To find a density of 9.98 g/cm³ within 0.30 g/cm³ among 9 crystals that contain titanium, the candidates are calculated one by one with LDA in SIESTA 5.4.2. For all candidates, the mean atomic mass is already available, as listed below.

```
candidate         mean atomic mass (u)
Ti3VSi4 (Pmmm)                    38.4
TiSnN2Cl2 (Pmm2)                  44.2
Hf4TiN5 (I4/mmm)                  83.2
TiN (NiAs type)                   30.9
TiSnPbC (Pmm2)                    96.4
Hf2Ti2NbN5 (Cm)                   61.6
TiTaRu2 (P4/mmm)                 107.7
TiTaW2 (P4/mmm)                  149.1
TiMoN2 (R3m)                      43.0
```

Earlier results for crystals that contain titanium show that those with a higher mean atomic mass mostly have a higher density. This guides the choice of candidates. Starting with TiTaRu2, the density is found to be 12.34 g/cm³. To bring the value down, the next candidate is Hf4TiN5, with a lower mean atomic mass of 83.2 u. Its result is 12.76 g/cm³. With Hf4TiN5, the result moved away from the target. The mean atomic mass is therefore not all that counts, and further candidates are needed. Because the result is too high, Hf2Ti2NbN5 is calculated next. Its mean atomic mass of 61.6 u is lower, and it yields 9.97 g/cm³. This crystal fulfils the condition, which concludes the search.